The target is a density of 3.87 g/cm³ (within 0.01 g/cm³) for SiGe (Cm). Calculations with Tersoff in LAMMPS locate the required biaxial strain in the (001) plane. The accessible settings are limited to 0, +1, +2 and +3 %.

A first calculation at 0 % returns 3.93 g/cm³.
Physical reasoning sets the next step: stretching a crystal usually lowers its density. As the value is too high, the search continues at +1 % and obtains 3.87 g/cm³.
The result agrees with the target of 3.87 g/cm³ within the tolerance, and the search is complete.